Finding a crystal with a target effective hole mass among crystals that contain caesium

Which of 12 crystals that contain caesium has an effective hole mass of 0.09 mₑ, within 0.01 mₑ? We calculate the effective hole mass of one candidate at a time with PBE+D3 in CP2K 2026.2. Each candidate's band gap comes from earlier calculations and appears in the table below.

| candidate | structure | band gap (eV) |
|---|---|---|
| Cs2Pb2IBr2Cl3 | Fmmm | 1.59 |
| Cs2BaPbBr6 | P4/mmm | 2.25 |
| CsGeI3 | cubic perovskite | 0.37 |
| Cs2GeSnBrCl5 | Pmmm | 0.64 |
| Cs2BaPbCl6 | P4/mmm | 2.72 |
| Cs2Pb2I3Br2Cl | Fmmm | 1.30 |
| Cs3HI2 | P4/mmm | 2.88 |
| Cs2GeSnCl6 | P4/mmm | 0.66 |
| Cs2AgSbBr6 | Fm-3m | 0.89 |
| Cs2BaPbI6 | P4/mmm | 1.74 |
| Cs2GeSnBr4Cl2 | Pmmm | 0.38 |
| Cs2GeSnBr3Cl3 | Pmmm | 0.44 |

Among crystals that contain caesium, a larger band gap mostly goes with a larger effective hole mass, according to earlier results. The search uses this to pick its next candidate.

For Cs2GeSnBr4Cl2, the first candidate, the calculation returns 0.06 mₑ. The result falls short. The next candidate, Cs2GeSnBr3Cl3, has a larger band gap of 0.44 eV and yields 0.07 mₑ. To raise the value, we try Cs2GeSnCl6, with a band gap of 0.66 eV, which is larger. It returns 0.09 mₑ. The result meets the target of 0.09 mₑ, so this crystal is the answer.